The search covers 13 crystals that contain copper. The goal is a mean nearest-neighbour distance of 2.638 Å within 0.008 Å, calculated for each candidate in turn with PBEsol in GPAW 26.7.0.

The table gives the mean atomic mass, already known, for every candidate.

| candidate | structure | mean atomic mass (u) |
|---|---|---|
| InCuSe2 | P-4m2 | 84.08 |
| Al4CuRu | P2_1/m | 45.42 |
| CuPd2Bi | P-6m2 | 121.34 |
| Cu3Pt | Cu3Au type | 96.43 |
| Al3Cu2Ir | Fmm2 | 66.71 |
| CuAuGe2 | Pmn2_1 | 101.44 |
| Al3CuPtRh | Pmmm | 73.75 |
| HfZnCu2Se4 | I-42m | 85.86 |
| CuAgHg | Imma | 124.00 |
| Mg2AlCuSe4 | I-42m | 56.88 |
| LaCuO3 | cubic perovskite | 50.09 |
| AlNiCu | P3m1 | 49.74 |
| CrCoCu | Imm2 | 58.16 |

We pick candidates with a simple rule that holds for crystals that contain copper: a higher mean atomic mass usually comes with a larger mean nearest-neighbour distance. Al3CuPtRh comes first, with a mean nearest-neighbour distance of 2.467 Å. That is too low, so the next candidate has a higher mean atomic mass: Cu3Pt, with 96.43 u. It gives 2.600 Å. Joining the last two results by a straight line, you expect the target at a mean atomic mass of about 102.91 u. You pick CuAuGe2, at 101.44 u, and get 2.477 Å. The rule of thumb fails for CuAuGe2, whose result lies further from the target. Other factors besides the mean atomic mass matter, and the search continues. To raise the value, you take CuAgHg, with a higher mean atomic mass (124.00 u), and obtain 2.674 Å. A straight line through the last two results puts the target at a mean atomic mass of about 119.88 u. Of the candidates left, CuPd2Bi comes nearest with 121.34 u, and it gives 2.633 Å. That matches the target of 2.638 Å, and the search ends after five runs.